We look for the pressure that brings the band gap of PbAs2S4 (Pnma) to 0.775 eV, with a tolerance of 0.020 eV. The calculations use PBE as implemented in GPAW 26.7.0. Runs are only possible at the following settings: 0, 2, 4 and 8 GPa.

A first calculation at 8 GPa yields 0.444 eV. With the first run already at an end of the range and its value too low, there was just one direction left to go. Moving that way to 2 GPa gave 0.659 eV. A linear estimate through the two most recent results points to about −1.2 GPa. At 0 GPa, the nearest setting available, we get 0.776 eV. This meets the tolerance, and the search ends here, having taken three runs in total.

The table below lists all of these runs in the order in which they were made.

```
pressure (GPa),band gap (eV)
8,0.444
2,0.659
0,0.776
```